## Exercise: a search through crystals that contain magnesium for a chosen effective electron mass

We have 11 crystals that contain magnesium and want the one with an effective electron mass of 0.21 mₑ, allowing 0.03 mₑ. The effective electron mass is calculated with revTPSS in VASP for one candidate at a time. Before these calculations, all structures were relaxed with PBE.

We start from the minimum direct gap of each candidate, which earlier calculations provide. The values are collected below.

| candidate | structure | minimum direct gap (eV) |
|---|---|---|
| MgZn2O3 | P3m1 | 1.14 |
| MgGe2PbN4 | Cm | 1.39 |
| Mg3Sc2N4 | C2/c | 1.71 |
| MgTiO3 | C2/m | 3.02 |
| Mg2TeSe | P-6m2 | 1.58 |
| Mg3Ga2N4 | C2/c | 1.33 |
| Mg3Al2N4 | C2/c | 2.67 |
| RbLaMgMoO6 | F-43m | 2.05 |
| NaLaMgMoO6 | F-43m | 1.98 |
| Mg2SiSnAs4 | C2 | 1.06 |
| Mg2SiSnN4 | C2 | 2.14 |

Among crystals that contain magnesium, earlier results show the effective electron mass mostly rising with the minimum direct gap: a larger minimum direct gap usually means a larger effective electron mass. This guides the search.

Our first run is for MgTiO3, which gives 2.99 mₑ. That is too high, so the next candidate should have a smaller minimum direct gap: MgZn2O3, with 1.14 eV. It gives 0.19 mₑ. This is within the tolerance, so this crystal is the one we were looking for.